The question is which pressure brings the density of TiWGe (P-62m) to 11.210 g/cm³ within 0.030 g/cm³. It is answered by runs with PET-OMAD-S in UPET. The available settings are limited to 0, 3, 6 and 12 GPa.

The first run is at 6 GPa and gives 11.272 g/cm³. So far the value is too high. It is known that pressure raises the density. This points to 0 GPa as the next setting. The result is 10.934 g/cm³. The target lies somewhere between the runs at 0 GPa and 6 GPa. Next comes a run at 3 GPa, which gives 11.105 g/cm³. The results for 3 GPa and 6 GPa lie on either side of 11.210 g/cm³. These are neighbouring settings. Neither falls within the tolerance. The closer result comes from 6 GPa: 11.272 g/cm³. A straight line between them would reach 11.210 g/cm³ near 4.9 GPa.